At which biaxial strain in the (001) plane does the in-plane stress of CrPO4 (Cmcm) come to 9.439 GPa, within 1.000 GPa? This was answered with r2SCAN calculations in VASP. Runs were possible only at -3, -1.5, +1.5 and +3 %.

The search started at -3 %, which gave -9.897 GPa. It is known that more stretching needs more tensile stress. Because the current value was too low, -1.5 % was chosen next. It gave -4.876 GPa. A straight line through the two latest runs gave about +2.8 % for the target, so the next run was at +3 %, the closest available. It gave 9.242 GPa. As this lay within the tolerance, the search stopped here, having used three runs.

The runs were carried out in the following order.

| strain (%) | in-plane stress (GPa) |
|---|---|
| -3 | -9.897 |
| -1.5 | -4.876 |
| 3 | 9.242 |